Question: which of 14 crystals that contain sodium has a density of 0.82 g/cm³, within 0.20 g/cm³? We calculate the density one candidate at a time, using PBE in VASP. The table below gives the known mean atomic mass of each candidate.

\begin{tabular}{lrr}
\hline
candidate & structure & mean atomic mass (u) \\
\hline
Na2Hg2Se3 & R-3m & 97.7 \\
NaTlS2 & P-4m2 & 72.9 \\
Na2I & P6/mmm & 57.6 \\
NaH4 & P6/mmm & 5.4 \\
KNa3Ge & Pm-3m & 36.1 \\
Na3N2 & P6/mmm & 19.4 \\
Na3TlCl4 & C2 & 51.9 \\
Na3Al & Fm-3m & 24.0 \\
NaYPb4 & P4/mmm & 156.8 \\
Na2Ca2Se3 & R-3m & 51.9 \\
Na4MgCo2O6 & P1 & 25.4 \\
NaRu & WC type & 62.0 \\
NaH6 & P1 & 4.1 \\
NaBe4 & P2\_1/m & 11.8 \\
\hline
\end{tabular}

In earlier results for crystals that contain sodium, candidates whose mean atomic mass is higher mostly have a density that is higher. We rely on this when choosing.

We start with Na3Al. The result is 1.42 g/cm³. Above target. The next choice is NaBe4, with a lower mean atomic mass of 11.8 u. Its result is 1.54 g/cm³. The result for NaBe4 does not follow the trend. The mean atomic mass is not the only thing that counts. Since the value is too high, we look for a lower mean atomic mass. NaH6 has 4.1 u. It gives 0.47 g/cm³. The result is below the target. The next candidate should have a higher mean atomic mass. We take NaH4, whose mean atomic mass is 5.4 u, and get 0.92 g/cm³. This crystal meets the target of 0.82 g/cm³ within the tolerance. We stop here, after four runs.